# The thickness of a film with (110) faces needed for a given work function of TaNi2 (I4/mmm)

The aim is to find the thickness of a film with (110) faces that brings the work function of TaNi2 (I4/mmm) to 4.640 eV, to within 0.010 eV. Each run is a calculation with PBE in GPAW. Calculations are available only at 4.5, 6.7, 9 and 11.2 Å.

The first run, at 4.5 Å, gives 4.520 eV. The search began at the end of the range of settings, where the result came out too low. This leaves settings on one side only. With 9 Å the calculation gives 4.687 eV. The results at 4.5 Å and 9 Å bracket the target. The next setting, 6.7 Å, lies between them and gives 4.636 eV. The result is within the tolerance, and with that the search is complete after three runs.